Locating the biaxial strain in the (110) plane at which KMgSb (P4/nmm) reaches the wanted maximum zone-centre phonon frequency without LO shift

Goal: find the biaxial strain in the (110) plane at which the maximum zone-centre phonon frequency without LO shift of KMgSb (P4/nmm) reaches 275.74 cm⁻¹, within 0.50 cm⁻¹. We run LDA calculations in VASP 6.6.1. The only settings we can calculate are -4.5, -3, -1.5 and 0 %.

The run at 0 % gives 271.96 cm⁻¹. The first run uses a setting at the edge of the range and falls short. With settings left on one side only, the search moves to -1.5 %, which yields 275.57 cm⁻¹. The value is close enough to 275.74 cm⁻¹, so the search closes after two runs.